For SiGe (C2/c), the pressure is sought that brings the change in volume per atom to -1.1 %, within 0.1 %, using r2SCAN calculations in VASP 6.6.1. Only the settings 0.5, 1, 1.5 and 2 GPa can be computed.

Run one, at 2 GPa: -2.2 %. Starting from an end of the range gave a value that was too low. All remaining settings lie on one side, and 1 GPa is next. The result is -1.1 %. This is within the tolerance, so the search ends.